At which pressure does the band gap of HfGeO4 (I4_1/a) come to 7.14 eV, within 0.02 eV? We answer this with PBE0@PBE calculations in GPAW 26.7.0. A relaxation with r2SCAN precedes these calculations and fixes the structures. Runs are available at 0, 5, 10 and 20 GPa and at no other setting.

Our first run uses 10 GPa and returns 7.27 eV.
The value lies above the target. With only one run, the direction is unclear, so a second run at 20 GPa follows and gives 7.47 eV.
A straight line through the last two runs reaches the target at about 3.5 GPa. The nearest available setting, 5 GPa, gives 7.15 eV.
The value is close enough to the target, so the search concludes after three runs.

The following table records all runs of this study in the sequence in which we perform them.

```
pressure (GPa),band gap (eV)
10,7.27
20,7.47
5,7.15
```